## Pressure as a means to set the minimum direct gap of CdSnO2 (P4mm)

At which pressure does the minimum direct gap of CdSnO2 (P4mm) come to 1.02 eV, within 0.01 eV? This is answered with PBE+D3(BJ) in Quantum ESPRESSO 7.5. Values can be obtained at 0, 1.5, 3, 4.5 and 6 GPa, but not in between.

A first run is made at 0 GPa. The result is 1.15 eV. Too high a result at the end of the range leaves only one direction open. The first run gave such a result. The next run therefore uses 1.5 GPa. It yields 1.09 eV.

By a linear estimate from the last two runs, the target lies at about 3.3 GPa. The next run is at 3 GPa, the closest setting. It gives 1.05 eV. A linear estimate from the last two runs puts the target near 4.1 GPa. The closest available setting is 4.5 GPa, which gives 1.02 eV. The result is close enough to the target. The search took four runs.